**A search through crystals of space group R3 for a wanted value of formation energy**

We look for a crystal with a formation energy of −1.4348 eV/atom, give or take 0.0500 eV/atom, among 10 crystals of space group R3. The calculations use SevenNet-l3i5 in SevenNet and are done for one candidate at a time.

Before the search, we gather the mean nearest-neighbour distance of each candidate from earlier calculations into a table.

| candidate | mean nearest-neighbour distance (Å) |
|---|---|
| Co3NiSi3Ge | 2.3465 |
| AlInO3 | 1.9680 |
| Al2Ga5BiO12 | 1.9540 |
| Li2NbVS6 | 2.3108 |
| MgZn3Cu2O6 | 1.9831 |
| Sc2AlN3 | 1.9863 |
| Li2BiSbO6 | 2.0568 |
| SnSb2O6 | 2.0595 |
| Zn2SiSnO6 | 1.8922 |
| Mg5ZnS6 | 2.4231 |

Among crystals of space group R3, a larger mean nearest-neighbour distance mostly goes with a higher formation energy, according to earlier results. This helps us choose the next candidate. We start with Al2Ga5BiO12. The calculation gives −1.9631 eV/atom. The value falls short, which points to a crystal with a larger mean nearest-neighbour distance. For Li2BiSbO6 (mean nearest-neighbour distance 2.0568 Å) the calculation yields −1.4350 eV/atom. Since this crystal meets the target, the search is finished after two runs.